I want to find the strain along [0001] under uniaxial stress at which CaTiMoO6 (P312) has a minimum direct gap of 3.127 eV, within 0.004 eV. For this I use r2SCAN in VASP. For this question I work with the settings -2, -1, 0, +1 and +2 % only, because those are the ones at which a run can be done.

The first run, at 0 %, gives 3.146 eV. The result lies above the target, and a second run is needed to find the direction. At -1 % it comes out at 3.128 eV. This is close enough to the target of 3.127 eV, and the search ends after two runs.